Bulk modulus of crystals of four elements: search for a target value

The aim was to find which of 15 crystals of four elements had a bulk modulus of 194.8 GPa, within 7.0 GPa. The bulk modulus was calculated for one candidate at a time with r2SCAN in the unnamed code.

For each candidate the mean nearest-neighbour distance was known from earlier calculations, as listed in the following table.

| candidate | structure | mean nearest-neighbour distance (Å) |
|---|---|---|
| Ga6Sb3As2P | P3m1 | 2.501 |
| ZrTiPb2O6 | R3m | 2.053 |
| ZnSnAsP | Cc | 2.437 |
| MgZnSi4O10 | Amm2 | 1.728 |
| Mg4SiSnO8 | F-43m | 1.867 |
| LaSc2S4Cl | P4/mmm | 2.552 |
| Al3CoNiRu | P4mm | 2.496 |
| Ba2AlOsSe6 | Fm-3m | 2.710 |
| Al6Sb3As2P | P31m | 2.485 |
| LaGa2Ag3O6 | C2/m | 2.067 |
| Ba3ZrPb2O9 | P-3m1 | 2.287 |
| SiGeSn2O8 | Immm | 1.857 |
| Al6Co2RhRu3 | Cmmm | 2.519 |
| Mg2ZnHg3O6 | C2/m | 2.013 |
| HfNbCN | P4/mmm | 2.246 |

Earlier results for crystals of four elements showed that those with a larger mean nearest-neighbour distance mostly had a lower bulk modulus. This guided the choice of candidates.

First, ZnSnAsP was calculated: 67.7 GPa. The value was below the target. A smaller mean nearest-neighbour distance was needed, and Mg4SiSnO8, at 1.867 Å, gave 166.1 GPa. The result was too low. Next came MgZnSi4O10, with a smaller mean nearest-neighbour distance of 1.728 Å, which gave 196.3 GPa. This one fell within the tolerance and was taken as the result of the search for 194.8 GPa.